Using Stillinger-Weber in LAMMPS, I searched for the biaxial strain in the (001) plane at which CdZnS2 (Pm) has a volume per atom of 22.24 Å³, with a tolerance of 0.03 Å³. The calculations were limited to the settings -0.75, 0, +0.75 and +1.5 %. Any answer therefore refers to one of these values rather than to a point in between.

A first run was made at -0.75 %, and the result is 22.02 Å³.
It is known that stretching a crystal usually gives it more volume. As the result up to this point was too low, this pointed towards 0 %, which gave 22.24 Å³.
This is close enough to 22.24 Å³ to meet the tolerance, and so the search ended.